Here the question is at what pressure the volume per atom of Sn9Pb (C2) comes to 26.386 Å³ within 0.080 Å³, and it is answered by PBEsol calculations run in the unnamed plane-wave code. At 0, 1, 2 and 4 GPa, and at no other setting, runs could be performed.

A value of 26.850 Å³ is obtained in the first run, at 1 GPa.

So far the result is too high, and pressure lowers the volume per atom. The search therefore moves to 2 GPa, where the value is 26.407 Å³. With this value inside the tolerance, the search is complete.